The volume per atom of CdHgS2 (R3m) should reach 26.795 Å³, within 0.040 Å³. The biaxial strain in the (10-10) plane needed for this is found from SevenNet-l3i5 calculations in SevenNet. Calculations are available only at the following settings: -0.75, 0, +0.75 and +1.5 %.

The first run, at 0 %, gives 26.702 Å³. The value so far is too low. Since stretching a crystal usually gives it more volume, the next run uses +0.75 %, which gives 26.878 Å³. The target of 26.795 Å³ falls between the results for 0 % and +0.75 %, which are neighbours among the available settings. Neither result is within the tolerance, so the search ends without a match. The nearest value, 26.878 Å³, comes from +0.75 %, and linear interpolation places the target at about +0.40 %.